Here's the question. At what pressure does the minimum direct gap of NaAuBr2 (R-3m) reach 0.946 eV, within 0.004 eV? We answer it with AM05 calculations in Elk. Structures first, then these numbers. The structures were relaxed with r2SCAN. We can't pick any setting we like. We can run at 0, 0.5, 1 and 2 GPa, and only there.

We start at 0.5 GPa. That gives 0.966 eV. We're above the target. Which way to move? One run can't say. So we try 2 GPa, and get 1.027 eV. The straight line through the last two results reaches the target near 0.01 GPa. So next is 0 GPa, the closest we have. That gives 0.946 eV. This one is within the tolerance. So we are finished. It took three runs.

To sum up, here are all the runs in the order we made them.

```
pressure (GPa)  minimum direct gap (eV)
0.5                               0.966
2                                 1.027
0                                 0.946
```